## Adjustment of biaxial strain in the (001) plane to obtain a given density in NbSiAs (P4/nmm)

At which biaxial strain in the (001) plane does the density of NbSiAs (P4/nmm) come to 6.801 g/cm³, within a tolerance of 0.020 g/cm³? This is established through calculations with r2SCAN using the unnamed plane-wave code. Results can be obtained at -2, -1, 0, +1 and +2 %, and at no other settings.

The starting point is 0 %, which gives 6.693 g/cm³. It is known that stretching a crystal usually lowers its density. As the value at this stage is too low, the search proceeds to −2 %, which gives 6.896 g/cm³.

A straight line through the last two runs reaches the target at about −1.1 %. The nearest available setting is −1 %, which gives 6.793 g/cm³. This agrees with the target within the tolerance, so no further calculation is required.